The band gap of crystals that contain phosphorus: a search for a given value

To identify which of 14 crystals that contain phosphorus reaches a band gap of 1.674 eV within 0.080 eV, the band gap is calculated candidate by candidate with HSE06 as implemented in the unnamed code. The crystal structures had previously been relaxed with r2SCAN.

The following table gives the mean atomic mass of every candidate, which is known in advance.

| candidate | mean atomic mass (u) |
|---|---|
| AlIn3As2P2 (R3m) | 72.90 |
| Ga2In5P7 (R3m) | 66.45 |
| BP (wurtzite) | 20.89 |
| ZnSnAsP (I2_12_12_1) | 72.50 |
| Al2Ga3InP6 (Cm) | 46.98 |
| In4PIO4 (C2/m) | 68.11 |
| InPSe2S2 (C2) | 61.31 |
| AlGa3PN3 (P3m1) | 38.64 |
| Ta2WMoP4 (Pmm2) | 95.70 |
| Mg3Si2GeP6 (C2) | 32.30 |
| MnPbPF (P4/nmm) | 78.03 |
| SrPdP (P6_3/mmc) | 75.00 |
| CdP2 (Pna2_1) | 58.12 |
| Ga6Sb3As2P (P31m) | 80.37 |

The choice of candidates was guided by earlier results for crystals that contain phosphorus, according to which those with a higher mean atomic mass mostly show a smaller band gap.

The first candidate is Mg3Si2GeP6, for which a band gap of 1.313 eV is obtained. The value is too low, and BP, having a lower mean atomic mass of 20.89 u, is therefore examined. It gives 1.700 eV. The target of 1.674 eV is reached within the tolerance, and the search was completed after two runs with this crystal.